Which of 12 crystals of space group Imm2 has a band gap of 0.70 eV, within 0.10 eV? We calculate the band gap with PBE in GPAW, one candidate after another. A relaxation with PBEsol provides the crystal structures used here.

The mean atomic mass of each candidate is already known and appears in the following table.

```
candidate     mean atomic mass (u)
Al2Ga3As5                       64
Cd2SnTeSe2                     105
Al2Ga3P5                        42
ZnCd2Se3                        88
HfTi2CN2                        52
Al2Ga3N5                        33
ZrHfNbN3                        67
Al3BiAsP                        66
Ga5As2P3                        59
Mg2Zn2SiGeO8                    29
ScTaNb2Mn2                      87
BeCd2Te3                       103
```

Earlier results establish a rule that holds for crystals of space group Imm2: as the mean atomic mass rises, the band gap mostly falls. This rule steers the search.

1. The first candidate is Al2Ga3As5, and its band gap comes out as 1.06 eV.
2. This is too high, so we turn to a crystal with a higher mean atomic mass: ZrHfNbN3, with 67 u, which gives 0.00 eV.
3. This is too low, so we turn to a crystal with a lower mean atomic mass: Al3BiAsP, with 66 u, which gives 0.70 eV.

The result matches the target within the tolerance, which identifies this crystal as the one sought.